Finding the share of Cr replaced by Nb at which Cr3Ga (Pm-3n) has the desired mean nearest-neighbour distance

Runs with PBEsol in GPAW were used to locate the share of Cr replaced by Nb at which the mean nearest-neighbour distance of Cr3Ga (Pm-3n) equals 2.630 Å to within 0.010 Å. Runs are restricted to the following settings: 0, 33.3, 50, 83.3 and 100 %.

At 0 %, the first calculation gives 2.340 Å. The opening run was at the limit of the settings and gave too low a value. All other settings are therefore on the same side, and 50 % came next. It returned 2.489 Å. A linear estimate from the last two points puts the target near 97 %. The closest setting that can be run is 100 %, and it gives 2.635 Å. The value is acceptably close to 2.630 Å, so no further runs are needed.